Finding a target volume per atom among crystals that contain magnesium

Among 13 crystals that contain magnesium, we look for one whose volume per atom equals 32.6 Å³, within 0.5 Å³, calculating one candidate after another with CHGNet 0.3.0+D3(BJ) in the chgnet package. The mean atomic mass of each candidate is already known and appears in the table below.

```
candidate	mean atomic mass (u)
MgZnO2 (R-3m)	30.4
MgZn3O4 (Cm)	35.6
MgBe2P2 (P-3m1)	20.9
CaMg2N2 (P-3m1)	23.3
MgZn2CdO4 (Amm2)	41.4
MgTe (zinc blende)	76.0
MgZnSeS (R3m)	50.2
Mg2Zn3CdSe6 (P3m1)	69.2
Mg2SeS (R3m)	39.9
MgSn5O6 (P4mm)	59.5
MgZnCl4 (P2/m)	38.6
MgZnSeS (P3m1)	50.2
MgZnO2 (Pmn2_1)	30.4
```

The choice follows a trend in earlier results for crystals that contain magnesium: where the mean atomic mass is higher, the volume per atom is mostly larger as well.

A calculation on MgZnO2 (Pmn2_1) opens the search and returns 12.0 Å³.

This is too low, so the next candidate has a higher mean atomic mass: MgTe, at 76.0 u. It gives 32.9 Å³.

With this result, the crystal matches the target, and the search finishes.